Selection of a crystal by band gap from crystals with the rutile structure

Among 8 crystals with the rutile structure, the search looks for a band gap of 1.133 eV, allowing 0.070 eV. Each candidate is calculated separately with PBEsol in ABINIT 10.8.3. The crystal structures were relaxed beforehand with PBE. The candidates and their known mean atomic masses:

```
candidate  mean atomic mass (u)
IrS2                       85.4
TaO2                       71.0
IrSe2                     116.7
SnO2                       50.2
TiO2                       26.6
GeO2                       34.9
IrO2                       74.7
HfO2                       70.2
```

Among crystals with the rutile structure, a higher mean atomic mass has mostly gone with a smaller band gap in earlier results. The search uses this as a guide.

1. The calculation for TaO2 comes first and yields 0.000 eV.
2. The result falls short of the target. Next comes SnO2, whose mean atomic mass is lower at 50.2 u. Result: 0.545 eV.
3. A straight line through the last two results puts the target at a mean atomic mass of about 27.8 u. Of the remaining candidates, TiO2 comes nearest (26.6 u) and gives 1.807 eV.
4. The last two results define a straight line that reaches the target at a mean atomic mass of about 39.2 u. The next candidate, GeO2 (34.9 u), gives 1.143 eV.

This crystal is the one sought, and the search stops after four runs.